## Pressure needed for a target volume per atom in Co2NiIr (P4/mmm)

Goal: find the pressure at which Co2NiIr (P4/mmm) has a volume per atom of 11.718 Å³, within 0.030 Å³. We use MACE-MPA-0 calculations in MACE. Values are available at 0, 4, 8, 12 and 16 GPa. Other settings have no entries.

The first run, at 0 GPa, gives 12.078 Å³. So far the result is too high. We know that pressure lowers the volume per atom. This points to 8 GPa, which gives 11.699 Å³. The target is met within the tolerance. The search ends after two runs. Interpolating between the runs gives about 7.60 GPa for exactly 11.718 Å³.